The target is an electron affinity of 3.826 eV, with a tolerance of 0.070 eV, and the candidates are 13 sheets that contain selenium. Their electron affinity is calculated one by one with LDA in Quantum ESPRESSO. All structures entering these calculations had previously been relaxed with r2SCAN+D3(BJ). Earlier calculations provide the band gap of each candidate, and the table below summarises them.

\begin{tabular}{lrr}
\hline
candidate & form & band gap (eV) \\
\hline
ZrSe3 & 2 layers & 0.342 \\
WMoSe2S2 & 2 layers & 1.145 \\
Mo2TeSe2S & 2 layers & 1.170 \\
BiSbSe3 & single layer & 0.572 \\
Hf2TiSe3S3 & single layer & 0.188 \\
NbSeSBr2 & 2 layers & 1.030 \\
WSe2 & single layer & 1.564 \\
MoTeSe & 4 layers & 0.440 \\
ZrSn3Se8 & 2 layers & 0.198 \\
MoSeS & 2 layers & 1.157 \\
MoSe2 & 3 layers & 0.989 \\
Zr2Se3S & single layer & 0.493 \\
AlSe & 2 layers & 1.337 \\
\hline
\end{tabular}

For sheets that contain selenium, it is known from earlier results that the band gap and the electron affinity mostly move in opposite directions: those with a larger band gap tend to have a smaller electron affinity. This served as a guide in choosing.

The search begins with ZrSn3Se8, for which the calculation gives 6.049 eV. The value exceeds the target, and the search therefore moves to a larger band gap. For AlSe, with a band gap of 1.337 eV, the result is 3.838 eV. With 3.838 eV, AlSe meets the target of 3.826 eV, and the search ends after two runs.